## Which of the crystals of four elements comes closest to the wanted effective electron mass

Which of 10 crystals of four elements has an effective electron mass of 0.06 mₑ, within 0.01 mₑ? The effective electron mass is calculated with HSE06 in VASP 6.6.1, one candidate at a time.

The band gap of each candidate is known from earlier calculations and is listed below.

```
candidate	structure	band gap (eV)
Li2HgSiSe4	I-42m	2.22
Cu2ZnSnS4	I-4	1.48
CdCu2SiTe4	I-42m	1.31
MgGeSbAs	P-4	1.16
ZnIn2Se2S2	Cmm2	1.99
HfCd4SiO8	P2/m	2.73
LiAlCd2Te4	I-42m	2.39
ZnHgSeS	P3m1	1.23
In6SbAsP4	C222	0.79
Al3GaTe2S4	Cm	2.91
```

Previous results for crystals of four elements relate the two properties. Those with a larger band gap mostly have a larger effective electron mass, and this directs the choice.

1. The calculation for CdCu2SiTe4, the first candidate, yields 0.12 mₑ.
2. A value above the target calls for a smaller band gap. The choice is In6SbAsP4, whose band gap is 0.79 eV, and its result is 0.06 mₑ.

This crystal fulfils the condition. The search ends after two runs.